Target: a uniaxial stress of -5.0 GPa ± 0.5 GPa for Sc2AlGaO6 (P-6m2). Setting varied: strain along [11-20] under uniaxial stress. Method: MACE-MPA-0 in MACE. Runs are available only at -2.4, -1.2, +1.2 and +2.4 %.

At -1.2 %, the starting point, the result is -2.6 GPa.
The result so far is too high. Since more stretching needs more tensile stress, the next run uses -2.4 %, which gives -5.3 GPa.
This meets the target of -5.0 GPa within the allowed deviation. No further runs are needed.
Between the runs, the interpolated setting for exactly -5.0 GPa is about -2.27 %.